We look for a change in volume per atom of 2.35 %, within 0.09 %, among 10 gallium-doped crystals that contain nitrogen. The candidates are calculated one after the other with PBE, run in VASP. We start from values found in earlier calculations. The following table gives the distance to the site's neighbours for each candidate.

```
candidate   crystal structure                      defect  mean distance to neighbours (Å)
Zn3Si2GeN6               P31m  Ga-doped, cell of 36 atoms                            1.999
Ti4Al2CN                P-3m1  Ga-doped, cell of 32 atoms                            2.943
Si3Ge2SnN8                 C2  Ga-doped, cell of 28 atoms                            1.928
MnSiN2                 Pna2_1  Ga-doped, cell of 32 atoms                            1.934
Ti5SiN8                   I-4  Ga-doped, cell of 28 atoms                            1.941
Sc2Al2InN5               R-3m  Ga-doped, cell of 40 atoms                            2.158
Si3Ge3N8                 R-3m  Ga-doped, cell of 28 atoms                            2.038
AlIn7N8                    Pm  Ga-doped, cell of 32 atoms                            2.009
Si5GeN8                  R-3m  Ga-doped, cell of 28 atoms                            2.018
YAl3N4                   C2/m  Ga-doped, cell of 32 atoms                            2.191
```

In earlier results for gallium-doped crystals that contain nitrogen, crystals with a larger distance to the site's neighbours mostly show a smaller change in volume per atom. The choice of candidate follows this trend.

Our first calculation is for Ga-doped MnSiN2. The change in volume per atom is 0.88 %. That is too low, so next we pick a crystal with a smaller distance to the site's neighbours: Ga-doped Si3Ge2SnN8, at 1.928 Å. It gives 2.30 %. This is within the tolerance of the target, so this crystal is the one we were looking for.